The aim is to find, among 10 crystals of space group I-42d, one with a band gap on the k-point mesh of 1.15 eV, within 0.08 eV. Candidates are calculated one by one with PBE+U in VASP. Gaps under 0.1 eV are given as zero.

Earlier calculations give the formation energy of each candidate:

```
candidate   formation energy (eV/atom)
SrGd2Se4                        -2.162
Rb5VFe2O6                       -1.667
Nd2EuSe4                        -2.211
MgV2F12                         -3.012
K5FeCo2O6                       -1.540
K5Mn2FeO6                       -1.651
Cs5Mn2FeO6                      -1.601
FeAs2F12                        -2.467
Rb5Mn2FeO6                      -1.610
Sm2EuS4                         -2.369
```

Trend from earlier results, limited to crystals of space group I-42d: higher formation energy, mostly smaller band gap on the k-point mesh. Candidates are picked accordingly. Run 1 is K5Mn2FeO6. Its band gap on the k-point mesh is 1.02 eV. Too low. The next choice is Rb5VFe2O6, whose formation energy is lower at -1.667 eV/atom. It yields 1.11 eV. This is the crystal that was looked for, after two runs.